Picking out one of the crystals with the fluorite structure by its elastic constant C11

Which of these 12 crystals with the fluorite structure has an elastic constant C11 of 73.3 GPa, within 7.0 GPa? We find out by calculating elastic constant C11 for one candidate after another with r2SCAN in the unnamed code.

The table below collects the formation energy of the candidates, as found in earlier calculations.

\begin{tabular}{lr}
\hline
candidate & formation energy (eV/atom) \\
\hline
AgSn2 & 0.13 \\
ZrO2 & -3.69 \\
PtSn2 & -0.44 \\
LiGa2 & 0.01 \\
NiGe2 & -0.11 \\
IrSn2 & -0.30 \\
ZrS2 & -1.53 \\
CdF2 & -2.49 \\
NiSi2 & -0.35 \\
SiGe2 & 0.56 \\
ZnIn2 & -0.01 \\
LaH2 & -0.74 \\
\hline
\end{tabular}

Earlier results for crystals with the fluorite structure show that those with a higher formation energy mostly have a lower elastic constant C11. We can use that to guide the choice.

We start with LiGa2, and its elastic constant C11 comes out at 48.8 GPa. Too low. Next is NiGe2, whose formation energy is lower at −0.11 eV/atom, and it gives 166.1 GPa. Since the result is above the target, we pick ZnIn2 with its higher formation energy of −0.01 eV/atom. That gives 71.9 GPa. So this is the crystal we were looking for.